We determine the biaxial strain in the (0001) plane for which the strain normal to the plane of LaCuO2 (R-3m) comes to −1.9 %, within 0.2 %, by a sequence of calculations with r2SCAN in the unnamed code. At settings other than -2.4, -1.2, +1.2 and +2.4 %, no runs could be done.

At +1.2 %, the first calculation yields −0.9 %. The current result is too high, and a crystal that is stretched in a plane usually gets thinner across it. This fixes the side on which the next setting is chosen. At +2.4 % the calculation gives −1.8 %. The result therefore agrees with the target of −1.9 % within the tolerance, and no further run is needed.